The search covers 11 films with (001) faces and stops at one whose electron affinity is 5.82 eV, within 0.10 eV. Calculations use PBE in VASP, one candidate per run.

Earlier calculations provide the band gap for the candidates as follows.

```
candidate        crystal structure                     film  band gap (eV)
CaMoO4(001)                 I4_1/a                    5.8 Å          3.616
Ga2O3(001)                    C2/m                   17.1 Å          0.936
GeO2(001)                   rutile                    4.4 Å          0.576
Rb3B3H8Cl4(001)                  –  10 Å, Cl at the surface          1.338
MgGeO3(001)                   C2/c                    5.1 Å          2.649
MgZnS2(001)                      –  10 Å, Zn at the surface          0.382
Ag2SO4(001)                   Fddd                    9.2 Å          1.480
V2Sn3O10(001)                    –    8 Å, V at the surface          0.521
Mg2TeSe(001)                     –  12 Å, Se at the surface          1.051
CaMgH4(001)                 P2_1/m                   12.0 Å          2.762
TaNO(001)                   P2_1/c                    5.1 Å          1.820
```

Earlier results for films with (001) faces show that those with a larger band gap mostly have a smaller electron affinity. The search uses this to choose the next candidate. First calculated is GeO2(001). Its electron affinity comes out as 6.36 eV. To lower the result, the search moves to a larger band gap, choosing Mg2TeSe(001) (1.051 eV). Its result is 3.80 eV. To raise the result, the search moves to a smaller band gap, choosing Ga2O3(001) (0.936 eV). Its result is 5.84 eV. The value meets the target 5.82 eV within the tolerance, so this crystal is the result of the search.